Which of 10 crystals of space group Cmmm has a volume per atom of 13.4 Å³, within 0.5 Å³? We calculated the volume per atom one candidate at a time with HISS in the unnamed code.

Below, each candidate is shown with its known mean atomic mass.

```
candidate     mean atomic mass (u)
Ta2O5                         63.1
Hf2TiN                       104.7
SrCo2O3                       42.2
Ta2S5                         74.6
Ta2Se5                       108.1
Al7Ir                         47.6
Ti4C3O                        30.4
Mn3Cd2Re3Ge4                 103.2
BaCo2O3                       50.5
ZrHf2N                       115.6
```

The choice is guided by earlier results for crystals of space group Cmmm, in which a higher mean atomic mass mostly came with a larger volume per atom.

Starting with ZrHf2N, we obtain 17.7 Å³. The value is above the target, and the next candidate therefore has a lower mean atomic mass. For Mn3Cd2Re3Ge4, with 103.2 u, the result is 18.0 Å³. With Mn3Cd2Re3Ge4 the value moved the wrong way, so the mean atomic mass is not the only factor at work, and we carried on with the remaining candidates. Since the result is too high, we chose Ta2O5, whose mean atomic mass is lower at 63.1 u, and obtained 13.6 Å³. This lies within the tolerance around the target of 13.4 Å³, so this crystal is the one sought, found after three runs.